The aim was to identify which of 8 crystals of four elements had a minimum direct gap of 1.0 eV within 0.1 eV. Candidates were calculated one after the other with PBEsol in VASP 6.6.1. For each candidate, the formation energy had been obtained in earlier calculations. These values are shown below.

```
candidate    structure  formation energy (eV/atom)
AlGa4BN6          P3m1                       -0.71
HfSi2GeO8           Pm                       -2.66
ZrHf2TiO8        I-42m                       -3.49
La2Y2N3F3           Pm                       -2.58
Al4InSb2As3        R3m                       -0.23
Lu3Y3Ta2O14         C2                       -3.49
CsKSiF6          F-43m                       -3.19
TaNbCu2O6          R-3                       -2.04
```

Earlier results for crystals of four elements showed that those with a higher formation energy mostly had a smaller minimum direct gap. This trend guided the choice of candidates.

First, 3.5 eV was obtained for ZrHf2TiO8. This result was too high, so a crystal with a higher formation energy was taken next: TaNbCu2O6, with -2.04 eV/atom, gave 0.6 eV. The last two results, joined by a straight line, pointed to a formation energy of about -2.24 eV/atom. Among those left, La2Y2N3F3 was closest at -2.58 eV/atom, and it gave 2.1 eV. The search terminated after three runs without identifying the wanted crystal. Its formation energy was constrained by the results and the guiding rule to lie between -2.58 eV/atom and -2.04 eV/atom, yet the untried candidates all lay outside this range. The result closest to it was 0.6 eV, obtained for TaNbCu2O6.